Calculations with PET-OMat-S in UPET are used to establish the biaxial strain in the (0001) plane that gives CaLiAlF6 (P-31c) a mean nearest-neighbour distance of 1.914 Å, to within 0.001 Å. Runs are limited to the following settings: -1.5, -0.75, 0, +0.75 and +1.5 %.

The first run, at 0 %, gives 1.907 Å. So far the value is too low. It is known that stretching a crystal usually moves its atoms apart, and the search is therefore moved to +1.5 %, where 1.914 Å results. The tolerance is met, and no further runs are needed. In all, two runs were made.